Selecting from crystals of four elements a crystal of given effective electron mass

Which of 11 crystals of four elements has an effective electron mass of 0.50 mₑ, within 0.03 mₑ? Calculations with LDA in CP2K 2026.2 answer this, one candidate at a time. It should be said that the structures were not relaxed in these calculations but had been relaxed beforehand with rev-vdW-DF2.

The band gap of each candidate is already known from earlier calculations and is listed in the following table.

| candidate | structure | band gap (eV) |
|---|---|---|
| Y2GaBN4 | Pmm2 | 0.382 |
| Ge8Te4Se3S | Pm | 0.310 |
| AlB4PN4 | Cm | 0.559 |
| YAlB2N4 | P3m1 | 0.458 |
| MgGeSn4O6 | P4mm | 0.710 |
| GaB5P2N4 | Cm | 0.780 |
| ZnGeSn2O4 | P4mm | 1.278 |
| Ge8TeSe4S3 | Pm | 0.641 |
| AlBCO | P3m1 | 1.164 |
| Sc2GeSb2Se7 | P-3m1 | 0.350 |
| Al2GaBN4 | P3m1 | 1.671 |

The candidates are chosen with a rule drawn from earlier results for crystals of four elements, in which those with a larger band gap have mostly shown a larger effective electron mass.

The first candidate is GaB5P2N4, whose effective electron mass comes out as 0.88 mₑ. The value is above the target, and the next candidate is therefore Ge8Te4Se3S, whose band gap of 0.310 eV is smaller. Its result is 0.22 mₑ. Taking the last two results as lying on a straight line, one expects the target near a band gap of 0.509 eV. We therefore calculate AlB4PN4, whose band gap of 0.559 eV is the closest left, and obtain 0.48 mₑ. That agrees with 0.50 mₑ within the tolerance, so this crystal is the one we were looking for.